At which pressure does the mean nearest-neighbour distance of ZrN (rock salt) reach 2.2514 Å, within 0.0010 Å? This was determined by PBEsol calculations in VASP. Results can be obtained at 0, 2.5, 5 and 10 GPa, but not at intermediate or further settings.

Starting at 5 GPa, the calculation returns 2.2637 Å.

The result up to this point is too high. Given that pressure usually brings the atoms closer together, the setting 10 GPa is taken next, and it gives 2.2511 Å.

The result is within the tolerance, so no further runs are needed. The search required two runs in total.